Which of 14 crystals that contain molybdenum reaches a bulk modulus of 206 GPa, within 5 GPa, is settled by calculation. With PET-OMat-S in UPET, the candidates are treated one at a time.

We begin from the formation energy of the candidates, available from earlier calculations and listed below.

| candidate | structure | formation energy (eV/atom) |
|---|---|---|
| Pt2WMo | P4/mmm | -0.227 |
| TiFe2Mo | P4/mmm | -0.104 |
| Al10WMo | P312 | -0.193 |
| TaPt2Mo5 | P-4m2 | -0.187 |
| ZrCr4Mo3N8 | Cm | -0.600 |
| TiMo2N3 | P-3m1 | -0.834 |
| MoSi2 | P6_222 | -0.449 |
| Ti6NbCu4Mo | Pmmm | -0.063 |
| TiCoNiMo | F-43m | -0.055 |
| Nb3AlRhMo3 | Pmm2 | -0.205 |
| TaW2Mo | Cmm2 | -0.062 |
| Pt6WMo2 | C2/m | -0.370 |
| VNi4Mo | Pmmm | -0.158 |
| AlMo3 | Cu3Au type | 0.058 |

Earlier results for crystals that contain molybdenum show that those with a higher formation energy mostly have a lower bulk modulus. This guides the choice of the next candidate. The search starts with TiMo2N3. Its bulk modulus is 313 GPa. Since the value is too high, the next candidate is Pt6WMo2, with a higher formation energy of -0.370 eV/atom. Its result is 267 GPa. This is too high, so the next candidate should have a higher formation energy: TiFe2Mo, with a formation energy of -0.104 eV/atom. It gives 196 GPa. The two latest results, taken on a straight line, point to a formation energy of roughly -0.141 eV/atom. We choose VNi4Mo, whose formation energy of -0.158 eV/atom is the nearest remaining, and obtain 210 GPa. The result meets the target of 206 GPa within the tolerance, and this crystal is the one sought.